# Looking through crystals of three elements for a given maximum zone-centre phonon frequency without LO shift

This entry records a search among 10 crystals of three elements for a maximum zone-centre phonon frequency without LO shift of 359.5 cm⁻¹, within 20.0 cm⁻¹. I run PET-OMat-S in UPET 0.3.1 for one candidate at a time.

Earlier calculations give the following volume per atom for the candidates:

\begin{tabular}{lr}
\hline
candidate & volume per atom (Å³) \\
\hline
ZrNbN2 (C2/m) & 11.583 \\
CrAgTe2 (P-3m1) & 24.060 \\
SiSnP2 (P3m1) & 28.105 \\
AlBN2 (R3m) & 8.337 \\
TlBiTe2 (R-3m) & 36.623 \\
CuAgN (P6\_3/mmc) & 13.053 \\
Al3CoNi (R3m) & 13.612 \\
Ti5Al10Co (P4mm) & 15.464 \\
TiVP2 (Imm2) & 14.390 \\
InNi2Sb (Immm) & 16.316 \\
\hline
\end{tabular}

For crystals of three elements, earlier results suggest that the maximum zone-centre phonon frequency without LO shift is mostly lower when the volume per atom is larger. I pick the next candidate with this in mind.

The first candidate is CrAgTe2, and its maximum zone-centre phonon frequency without LO shift comes out as 186.5 cm⁻¹.

To bring the value up I go to a smaller volume per atom: InNi2Sb at 16.316 Å³ gives 144.3 cm⁻¹.

The rule of thumb fails for InNi2Sb: the result moved away from the target. Clearly the volume per atom is not all that matters. I keep searching. To bring the value up I go to a smaller volume per atom: ZrNbN2 at 11.583 Å³ gives 525.5 cm⁻¹.

Going by a straight line through the last two results, the target lies near a volume per atom of 13.644 Å³. The closest remaining candidate is Al3CoNi, at 13.612 Å³, which gives 365.8 cm⁻¹.

That matches the target of 359.5 cm⁻¹, so the search ends here after four runs.